## Finding the share of N replaced by C that gives Ti2N (I4_1/amd) a chosen lattice parameter a

Here we want to know what share of N replaced by C brings the lattice parameter a of Ti2N (I4_1/amd) to 5.8981 Å, within a tolerance of 0.0040 Å. Each step is a calculation with MACE-MPA-0 using MACE. You cannot pick any value you like here. Runs are possible at 0, 25, 50, 75 and 100 %, and at no other settings.

Our first try is at 75 %, and it gives 5.9658 Å. This value is above the target, and one point alone does not show the direction to move. A second run at 25 % gives 5.9188 Å. Next, we draw a straight line through the last two points. It meets the target near 3 %, so we run at 0 %, the closest setting, and get 5.8988 Å. That is within the tolerance of the target, so the search is finished.

Below, each run from the steps above appears once, in the same order as in the text.

| share replaced (%) | a (Å) |
|---|---|
| 75 | 5.9658 |
| 25 | 5.9188 |
| 0 | 5.8988 |